The aim is to identify, from 12 crystals of space group P3m1, a crystal whose minimum optical phonon frequency equals 51 cm⁻¹ with a tolerance of 4 cm⁻¹. Candidates are calculated one after another with PBE in VASP.

The table below gives the mean nearest-neighbour distance of each candidate, taken from previous calculations.

| candidate | mean nearest-neighbour distance (Å) |
|---|---|
| Hg4Te3Se | 2.82 |
| B2SbP | 2.05 |
| MgCoO2 | 1.98 |
| NiAuSnBi | 2.69 |
| TaVC | 2.10 |
| Al2InP3 | 2.41 |
| LuInO3 | 2.20 |
| Al3BN4 | 1.77 |
| CaAl2InAs | 2.77 |
| MgZn3Se2S2 | 2.43 |
| CaTiTeO2 | 2.22 |
| NiAuSnSb | 2.67 |

Previous results for crystals of space group P3m1 reveal an inverse correlation: those with a larger mean nearest-neighbour distance mostly exhibit a lower minimum optical phonon frequency. This informs the order of evaluation. The first candidate, LuInO3, gives a minimum optical phonon frequency of 96 cm⁻¹. Since the result lies above the target, the next candidate should have a larger mean nearest-neighbour distance. The choice is MgZn3Se2S2 (2.43 Å), giving 49 cm⁻¹. The target is reproduced within the tolerance, and this crystal is accordingly selected.